To find the biaxial strain in the (11-20) plane that gives Mn6SnBi (P-6m2) a net spin moment per atom of 1.35 μB (within 0.01 μB), I ran CP2K with LDA at several settings. Before these runs, the structures were relaxed with a different method, PBE. The calculations can only be done at -3, -2, -1 and 0 %, so those are the values to pick from.

At 0 %, the result was 1.48 μB. The first run used a setting at one end of the range, and its value was too high. So only settings on one side are left. Next I tried −1 %. It gives 1.44 μB. From the last two runs, a linear estimate gives roughly −3.2 %. So I ran −3 %, the nearest setting. That gave 1.35 μB. This lies within the tolerance of the target. The search took three runs.